Finding the share of Y replaced by In that gives YCuO2 (R-3m) a chosen lattice parameter c

For YCuO2 (R-3m), the share of Y replaced by In is varied until the lattice parameter c reaches 16.93 Å within 0.02 Å, with each run calculated by PBEsol in VASP. The choice is limited to 0, 33.3, 66.7 and 100 %, because runs were possible only at these settings.

The search begins at 33.3 %, and the result there is 17.05 Å.

The value is too high. Since a single run does not show the direction, a second run follows at 100 %, giving 17.31 Å.

A straight line through the last two runs reaches the target at about 3 %. The nearest available setting is 0 %, which gives 16.93 Å.

The result lies close enough to 16.93 Å to count as a match, and the search stopped here.